**Volume per atom of YSc5N6 (P2/m) as a function of share of Sc replaced by Al**

This record follows a search for the share of Sc replaced by Al that brings the volume per atom of YSc5N6 (P2/m) to 12.1 Å³, within 0.1 Å³. All runs used PBE in VASP 6.6.1. Keep in mind that runs exist for 0, 20, 60 and 100 % only.

Starting at 20 %, we obtain 11.7 Å³.

That is too low, and one run alone does not show which way to go, so a second run is made at 100 %. It gives 9.6 Å³.

The last two runs, joined by a straight line, point to about 5 %. The nearest available setting is 0 %. It gives 12.1 Å³.

With this result the target of 12.1 Å³ is met, and the search ends.